# Target band gap among crystals that contain caesium

One candidate at a time, r2SCAN calculations in GPAW give the band gap of 10 crystals that contain caesium, until one reaches 1.95 eV within 0.20 eV.

Earlier calculations provide the formation energies below for the candidates.

```
candidate                  formation energy (eV/atom)
Cs3BiBr6 (Fm-3m)                                -1.67
Cs2Pd3Se4 (Fmmm)                                -0.86
Cs3MgBr5 (I4/mcm)                               -2.07
CsSrF3 (cubic perovskite)                       -3.67
Cs3Sr (Cu3Au type)                               0.14
Cs2GeSe3 (C2/m)                                 -1.07
Cs2LiLuCl6 (Fm-3m)                              -2.45
CsCl (CsCl type)                                -2.25
Cs2PtBr6 (Fm-3m)                                -1.37
CsNaI2 (P-3m1)                                  -1.71
```

In crystals that contain caesium, earlier results link a higher formation energy mostly to a smaller band gap. This trend guides which candidate comes next. The first candidate is Cs3MgBr5, with a band gap of 4.57 eV. The value is above the target. A candidate with a higher formation energy, Cs2Pd3Se4 at -0.86 eV/atom, gives 1.23 eV. Linear estimation from the last two results suggests a formation energy near -1.12 eV/atom. Among the remaining crystals, Cs2GeSe3 with -1.07 eV/atom is closest and gives 2.03 eV. The result is within tolerance, and the search ends with this crystal after three runs.